Tuning the density of TaCo3Ni3Mo (Pm) by biaxial strain in the (001) plane

The question is which biaxial strain in the (001) plane brings the density of TaCo3Ni3Mo (Pm) to 11.189 g/cm³, with a tolerance of 0.010 g/cm³. It is answered with PBE calculations in VASP 6.6.1. Only the following settings can be computed: -2.25, -1.5, -0.75 and 0 %.

At 0 %, the first calculation gives 10.990 g/cm³. The last result is too low. Given that stretching a crystal usually lowers its density, the search moves to -1.5 %. This setting yields 11.190 g/cm³. This is within the tolerance, and the search ends here. Exactly 11.189 g/cm³ would correspond to about -1.493 %, by interpolation between runs.